### Biaxial strain in the (0001) plane and the effective hole mass of W4Se7S (P3m1)

For W4Se7S (P3m1), which biaxial strain in the (0001) plane gives an effective hole mass of 0.71 mₑ, within 0.03 mₑ? Each run is a GFN1-xTB calculation in tblite 0.8.0. The calculations can be done at -2.4, 0, +1.2 and +2.4 % and at no other setting.

The search begins at 0 %, with a result of 0.88 mₑ.

Too high. A single run cannot tell which way to go. The next run is at +2.4 %: 0.72 mₑ.

This lies within the tolerance. The search ends.